We sought the pressure at which the maximum atomic spin moment of Fe2Si (P6_3/mmc) reached 2.010 μB to within 0.004 μB, using PBEsol calculations in VASP 6.6.1. Only the settings 0, 1.5, 3 and 6 GPa were accessible to the calculations.

We started at 3 GPa, which gave 2.001 μB.

As the value was too low and the direction unclear, we made a second run at 1.5 GPa. The result was 2.020 μB. No setting met the tolerance. The target of 2.010 μB lay between the results for 1.5 GPa and 3 GPa, which are neighbouring settings, but neither was close enough. The closest was 3 GPa, at 2.001 μB, and a straight line between the two results reached the target at about 2.3 GPa.